HSE06 calculations in VASP, one candidate at a time, seek a band gap of 7.386 eV (within 0.200 eV) among 9 crystals of space group C222_1. The crystal structures were relaxed beforehand with PBE. Already known for all candidates is the mean atomic mass:

```
candidate  mean atomic mass (u)
In3AsP2                   80.22
SiO2                      20.03
BaTiO3                    46.64
SiCO4                     17.35
Al3As2P                   43.63
Li2AlGaO4                 21.82
SnSiO4                    35.13
GeO2                      34.88
Li2GaInO4                 32.80
```

The choice is guided by earlier results for crystals of space group C222_1: where the mean atomic mass is higher, the band gap is mostly smaller.

In3AsP2 comes first and gives 0.891 eV.

Since the value is too low, the search moves to a lower mean atomic mass: Li2AlGaO4 (21.82 u), giving 5.564 eV.

The result is too low, so SiCO4 follows, with a lower mean atomic mass of 17.35 u. It yields 8.375 eV.

A straight line through the last two points calls for a mean atomic mass of about 18.92 u. SiO2, whose mean atomic mass is 20.03 u, comes nearest and gives 7.312 eV.

The value falls inside the tolerance, so the search stops with this crystal.